Screening crystals with the rock-salt structure for a chosen bulk modulus

Among 10 crystals with the rock-salt structure, one with a bulk modulus of 107 GPa, within 5 GPa, is sought. Candidates are calculated one at a time with PET-MAD-S 1.6 in UPET.

For each candidate, the volume per atom is known from earlier calculations:

```
candidate	volume per atom (Å³)
ZrAs	20.41
SnTe	32.57
GeC	10.19
GaTe	25.17
YP	23.01
SnC	13.35
PbTe	35.15
SiC	8.21
TiP	15.53
YAs	24.65
```

In earlier results for crystals with the rock-salt structure, volume per atom and bulk modulus mostly move in opposite directions, a larger volume per atom coming with lower values of bulk modulus. The next candidate is chosen accordingly.

Calculated first, PbTe gives 38 GPa. That is too low, so a crystal with a smaller volume per atom comes next: GaTe, with 25.17 Å³. It gives 55 GPa. The value is too low, so ZrAs is tried next for its smaller volume per atom of 20.41 Å³. It gives 108 GPa. This crystal is the one looked for, found after three runs.